Crystals of space group P4/mmm screened for a wanted band gap

This section identifies which of 10 crystals of space group P4/mmm has a band gap of 0.721 eV, within 0.090 eV. We calculated candidates one by one with LAK in VASP 6.6.1.

We list below the formation energy of each candidate. The values come from earlier calculations.

```
candidate,formation energy (eV/atom)
ZrHfC2,-1.0192
Sr2CaSbN,-1.0453
HfTiPb2O6,-2.7781
YScN2,-1.9142
HfTaC2,-0.8998
BaSrHf2O6,-3.7515
CaAg2IN,-0.3431
BaTi2PbO6,-3.0503
ZrHfSn2O6,-2.6279
CoPdSi4,-0.0925
```

Earlier results for crystals of space group P4/mmm show that those with a higher formation energy mostly have a smaller band gap. We used this to guide the choice.

For BaSrHf2O6, the first candidate, the band gap is 4.422 eV.

The result exceeds the target. HfTaC2, with its higher formation energy of -0.8998 eV/atom, gives 0.000 eV.

A linear estimate places the target near a formation energy of -1.3648 eV/atom. The closest remaining candidate is Sr2CaSbN, with -1.0453 eV/atom, which gives 0.382 eV.

The value is too low. The next candidate, ZrHfSn2O6, has a lower formation energy of -2.6279 eV/atom and gives 2.326 eV.

To lower the result, we chose YScN2, whose formation energy is higher (-1.9142 eV/atom). This gives 0.672 eV.

The result lies within the tolerance. This crystal is the one sought for a target of 0.721 eV, found after five runs.